The effective electron mass we want: a search through crystals that contain bismuth

Which of 13 crystals that contain bismuth has an effective electron mass of 0.290 mₑ, to within 0.020 mₑ? I answer it with r2SCAN+rVV10 in VASP, one candidate after another. The structures come from an earlier relaxation with PBE+D3(BJ), not with the method used here. The table below lists the minimum direct gap of each candidate from earlier calculations.

```
candidate    structure  minimum direct gap (eV)
Bi2I3Br3            Cm                     2.59
BiSb3Te2Se4         Pm                     0.44
BiSbSe3           C2/m                     0.36
BiSbI6              R3                     2.39
Y2Bi2Te3Se3         Cm                     1.14
BiSbS2I2        Pmn2_1                     1.91
InBi2SbSe6         R3m                     0.46
BiSb3S6            R3m                     0.42
LaBiO3            Pmm2                     2.00
BiSCl             Pnma                     2.16
CuBiI2Br2         P2/m                     0.52
BiSbSe2I2       Pmc2_1                     1.71
Bi4TeSe4O           Cm                     0.40
```

Among crystals that contain bismuth, a larger minimum direct gap mostly goes with a larger effective electron mass, according to earlier results. That guides which candidate I try.

First comes CuBiI2Br2. Its effective electron mass is 0.531 mₑ. The value is too high. Next is Bi4TeSe4O, with a smaller minimum direct gap of 0.40 eV, and it gives 0.293 mₑ. That is within the tolerance, so this is the crystal the search was for.